# Finding the right biaxial strain in the (001) plane for the volume per atom of Ge2Sn4Te3Se3 (P2/m)

For Ge2Sn4Te3Se3 (P2/m), we want a volume per atom of 26.045 Å³ (within 0.030 Å³) and ask which biaxial strain in the (001) plane gives it. Calculations with LDA in CP2K were used to find out. The runs were limited to -1, -0.5, 0, +0.5 and +1 %, so no other settings were available to us.

The first run, at +1 %, gives 26.612 Å³.

So far the value is too high. We know that stretching a crystal usually gives it more volume, so the next step was 0 %, which gave 26.331 Å³.

From a straight line through the last two runs we expect the target at about -1.02 %. The nearest setting is -1 %, giving 26.050 Å³.

This is close enough to 26.045 Å³, and we are done after three runs.